Finding a wanted density among crystals of two elements

Which of 10 crystals of two elements has a density of 10.205 g/cm³, to within 0.300 g/cm³? We calculate the density one candidate at a time with LDA in Quantum ESPRESSO. Each candidate's mean atomic mass is available in advance, as listed below.

| candidate | structure | mean atomic mass (u) |
|---|---|---|
| PtSe2 | CdI2 type | 118 |
| Na2O | Pn-3m | 21 |
| SiO2 | Ima2 | 20 |
| GeS2 | Pa-3 | 46 |
| TaAl3 | I4/mmm | 65 |
| Al3Pt2 | P-3m1 | 94 |
| AlNi | CsCl type | 43 |
| Mo4N3 | I4/mmm | 61 |
| VS | WC type | 42 |
| SrAs | P-62m | 81 |

The choice is guided by a trend seen in earlier results for crystals of two elements: a higher mean atomic mass mostly means a higher density.

1. First we calculate SiO2 and obtain 1.887 g/cm³.
2. We need a higher value, so we choose Al3Pt2 with its higher mean atomic mass of 94 u. It gives 10.073 g/cm³.

This crystal is the one we were looking for.